Finding the right share of Sb replaced by As for a target lattice parameter a of Bi2Sb4Te7Se2 (single layer)

The question here: at what share of Sb replaced by As does the lattice parameter a of Bi2Sb4Te7Se2 (single layer) reach 4.325 Å, within 0.009 Å? We answer it with PET-OMat-S calculations in UPET. Calculations can be done at 0, 25, 50, 75 and 100 % and at no other settings.

We start at 25 % and get 4.288 Å. The value is too low, and one run alone does not show the direction, so we add a run at 75 %. Result: 4.199 Å. Going by a straight line through the two latest runs, the target sits at about 4 %. We run at 0 % and obtain 4.330 Å. That is within the tolerance, so the search ends here after three runs.